Question: at which biaxial strain in its plane does the minimum direct gap of GaTe (single layer) reach 1.530 eV, within 0.030 eV? Calculations with PBEsol in GPAW answer it. Runs are available only at -2, -1, 0, +1 and +2 %.

The first run is at 0 %. It gives 1.986 eV. This is above the target. To find the direction, a second run is made at +2 %. It gives 1.551 eV. That is close enough to 1.530 eV. Search done after two runs.